**The share of Si replaced by Ge required for a set mean nearest-neighbour distance in WSi2 (I4/mmm)**

We seek the share of Si replaced by Ge at which WSi2 (I4/mmm) has a mean nearest-neighbour distance of 2.67 Å, to within 0.01 Å. The mean nearest-neighbour distance is calculated with r2SCAN+SOC using the unnamed code. Consider only 0, 25, 50, 75 and 100 %, since runs at any other setting are not possible here.

The first run, at 75 %, gives 2.64 Å.

The value is below the target, and a single point gives no direction. We therefore try 100 %, which gives 2.67 Å.

This meets the target of 2.67 Å within the tolerance. The search ends after two runs.